# Control of lattice parameter c in AgInTe2 (I-42d) by pressure

The aim is to find the pressure at which AgInTe2 (I-42d) has a lattice parameter c of 12.72 Å, within 0.01 Å. The lattice parameter c is calculated with PBEsol in the unnamed plane-wave code. Calculations are available only at 0, 0.5, 1, 1.5 and 2 GPa.

We start at 0 GPa, which gives 12.77 Å. Given that pressure usually shortens the lattice parameters and that the present value is too high, the next run uses 1 GPa. Its result is 12.68 Å.

Drawing a straight line through the last two results gives about 0.56 GPa for the target. We use 0.5 GPa, the nearest available setting, and obtain 12.72 Å. The target value 12.72 Å is reached within the tolerance, which ends the search.